Among 15 crystals that contain lead, the search looks for an effective electron mass of 0.589 mₑ, within 0.080 mₑ. Each candidate is calculated in turn with PBE in CP2K 2026.2. Known band gap of the candidates, from earlier calculations, is listed below.

| candidate | structure | band gap (eV) |
|---|---|---|
| Cs2Pb2I3Br3 | Pmmm | 1.4 |
| BaSrZrPbO6 | Pmm2 | 1.4 |
| Cs2SrPbF6 | Fm-3m | 4.9 |
| Zr2Pb3O7 | I4/mmm | 2.0 |
| Zr2HfSi2PbO12 | C2 | 2.2 |
| CsPbI2Cl | P4/mmm | 1.5 |
| PbClF | P6_3/mmc | 3.4 |
| La2SnPbO6 | R-3 | 2.6 |
| CsPbIF2 | Pmmm | 2.9 |
| GaPb3PO7 | P6_3mc | 2.5 |
| Cs2Pb2I5Br | I4/mmm | 1.3 |
| Hf2TiSnPb4O12 | Imm2 | 2.3 |
| BaPbSO | R3m | 1.9 |
| SiGe3Pb4C8 | I-4m2 | 1.1 |
| TiAl2PbO6 | Imm2 | 1.3 |

Among crystals that contain lead, a larger band gap has mostly gone with a larger effective electron mass in earlier results, and the choice follows this.

The search starts with SiGe3Pb4C8, which gives 0.166 mₑ. Below the target. A larger band gap is tried with CsPbI2Cl (1.5 eV), which gives 0.181 mₑ. To bring the value up, Zr2Pb3O7 follows, whose band gap of 2.0 eV is larger. Result: 0.405 mₑ. The result falls short, so the search moves to a larger band gap: Hf2TiSnPb4O12 (2.3 eV) yields 0.322 mₑ. The rule of thumb fails for Hf2TiSnPb4O12, whose result moved off target. Since band gap is not all that counts, more candidates follow. To bring the value up, La2SnPbO6 follows, whose band gap of 2.6 eV is larger. Result: 1.052 mₑ. The last two results, on a straight line, call for a band gap near 2.4 eV. GaPb3PO7 comes closest with 2.5 eV and gives 0.563 mₑ. This is the crystal that was sought, and the search ends.